# Which biaxial strain in the (001) plane gives Na9Ga4 (Cmcm) the wanted density

The question is at which biaxial strain in the (001) plane the density of Na9Ga4 (Cmcm) reaches 2.356 g/cm³, within 0.006 g/cm³. I answered it with r2SCAN calculations in the unnamed plane-wave code. Settings other than 0, +1, +2 and +3 % cannot be run.

Run one, at 0 %: 2.401 g/cm³. The value so far is too high. Since stretching a crystal usually lowers its density, the next run was +2 %, which gave 2.314 g/cm³. From a straight line through the last two points, the target falls at about +1.0 %. At +1 %, the nearest setting, the result is 2.357 g/cm³. This lies within the tolerance of the target, which ends the search.